Searching films with (100) faces for a target band gap

We search 10 films with (100) faces for a band gap of 1.853 eV, with a tolerance of 0.100 eV, calculating one candidate at a time with PBEsol in VASP 6.6.1. For each candidate the mean nearest-neighbour distance is known from earlier work, and the values are shown below.

| candidate | crystal structure | film | mean nearest-neighbour distance (Å) |
|---|---|---|---|
| Al4GaSb5(100) | Imm2 | 8.7 Å | 2.654 |
| SrPd2As2(100) | P4/nmm | 8.8 Å | 2.614 |
| HfCdAs2O8(100) | I-4m2 | 6.9 Å | 1.792 |
| SiGeO4(100) | Cmmm | 6.1 Å | 1.746 |
| RuP2(100) | Pnnm | 10.2 Å | 2.247 |
| Mn3FeAs2(100) | – | 7 Å, Fe at the surface | 2.409 |
| Ru2SiC(100) | P2_1 | 13.2 Å | 2.078 |
| SnSiO4(100) | P-42_1m | 6.7 Å | 1.790 |
| HfTiO4(100) | C2 | 7.3 Å | 1.874 |
| MgZnO2(100) | Pmn2_1 | 6.5 Å | 1.908 |

Earlier results for films with (100) faces show that those with a larger mean nearest-neighbour distance mostly have a smaller band gap, and we use this to guide the choice.

First, RuP2(100) is calculated, giving a band gap of 0.000 eV. To bring the value up, we pick a crystal with a smaller mean nearest-neighbour distance: SnSiO4(100), at 1.790 Å. This gives 1.915 eV. This crystal meets the requirement, so no further candidates need to be checked.